# Fe2Ni3Pd2Ru (Pmm2): setting the volume per atom by biaxial strain in the (010) plane

The question is which biaxial strain in the (010) plane brings the volume per atom of Fe2Ni3Pd2Ru (Pmm2) to 12.727 Å³, within 0.020 Å³. Calculations with PBE in VASP 6.6.1 answer it. The available settings are -1.5, -0.75, 0, +0.75 and +1.5 %. No others can be run.

Run one is at 0 %. It gives 12.777 Å³. The value so far is too high. It is known that stretching a crystal usually gives it more volume. This points to −0.75 %. The run there gave 12.687 Å³. The results for −0.75 % and 0 % straddle 12.727 Å³. These settings are neighbours. Neither result is close enough. −0.75 % gives the nearest value, 12.687 Å³. A straight line between the two results meets the target near −0.42 %.